Problem: find the biaxial strain in the (0001) plane for which the density of Si3SnPbC3 (P3m1) equals 5.908 g/cm³ within a tolerance of 0.020 g/cm³. Calculations use rev-vdW-DF2 in VASP 6.6.1. Consider only -1.6, -0.8, 0, +0.8 and +1.6 %, since runs at any other setting are not possible here.

A first calculation at −0.8 % gives 6.162 g/cm³. The current result is too high. It is known that stretching a crystal usually lowers its density. The search therefore moves to 0 %, which gives 6.072 g/cm³.

From the last two runs, a linear estimate gives +1.46 %. The run at the nearest setting, +1.6 %, yields 5.895 g/cm³. Since this agrees with the target 5.908 g/cm³ within the tolerance, the search stops here.

For reference, every run is collected in the following table, in order of execution.

| strain (%) | density (g/cm³) |
|---|---|
| −0.8 | 6.162 |
| 0 | 6.072 |
| 1.6 | 5.895 |